We want the biaxial strain in the (100) plane that brings the minimum direct gap of Ta2Te2O9 (Fdd2) to 3.059 eV, allowing 0.009 eV either way. Calculations with PBEsol in VASP settle this. The workflow supports runs at 0, +0.5, +1 and +1.5 % and at no other settings.

At +0.5 %, the first run gives 3.038 eV. The value is too low. With a single run we cannot yet tell the direction, so the next run is at +1 %, which gives 3.082 eV. This one does not resolve. The target, 3.059 eV, falls between the results for the neighbouring settings +0.5 % and +1 %, and both are outside the tolerance. +0.5 % is the closer of the two, giving 3.038 eV. A straight-line estimate places the target at about +0.74 %.